**Solving for the share of Mg replaced by Ge at which Mg3ZnO4 (Cmmm) reaches a target density**

The target is a density of 4.4 g/cm³ for Mg3ZnO4 (Cmmm), within 0.1 g/cm³. The setting to vary is the share of Mg replaced by Ge. Each run uses PBE in GPAW 26.7.0. The available settings are 0, 33.3, 66.7 and 100 %. No others can be used.

The first run is at 100 %. It gives 5.7 g/cm³. An extreme setting was tried first. The value there is too high. Only one direction is left open. Setting 33.3 % is run next. It yields 4.8 g/cm³. Draw a straight line through the last two points. It meets the target near 4 %. At 0 %, the closest setting, we get 4.3 g/cm³. That lies within the tolerance. The search took three runs.